**Screening crystals that contain aluminium for a target shear modulus**

Which of 13 crystals that contain aluminium has a shear modulus of 57.10 GPa, within 5.00 GPa? Calculations in VASP with PBEsol answer this, one candidate after another. Earlier calculations give the volume per atom of each candidate. The table lists them.

| candidate | volume per atom (Å³) |
|---|---|
| LiZnAlF6 (P312) | 10.06 |
| AlAgSe2 (R-3m) | 22.78 |
| ZnAl2O4 (spinel) | 9.48 |
| Al3AsP2 (Cc) | 21.24 |
| LaAlSe3 (cubic perovskite) | 23.24 |
| Al3Bi2As (P3m1) | 28.75 |
| AlIn2SbP2 (P3m1) | 26.39 |
| InAlN2 (P4/mmm) | 10.72 |
| AlAgTe2 (I-42d) | 29.90 |
| ZrAl6W (P4/mmm) | 15.92 |
| AlAgCl4 (P-42c) | 28.84 |
| AlPbS2F (P4/mmm) | 17.19 |
| AlIr2W (P4/mmm) | 14.06 |

For crystals that contain aluminium, earlier results link volume per atom and shear modulus. When the volume per atom is larger, the shear modulus is mostly lower. This guides the search. ZrAl6W is the first candidate. It gives a shear modulus of 92.30 GPa. The result is too high. The search moves to a larger volume per atom. The next candidate is Al3AsP2, at 21.24 Å³. It yields 43.65 GPa. This result is too low. A crystal with a smaller volume per atom is tried next. That is AlPbS2F, with a volume per atom of 17.19 Å³. It gives 59.72 GPa. The value meets the target of 57.10 GPa. The search ends with this crystal.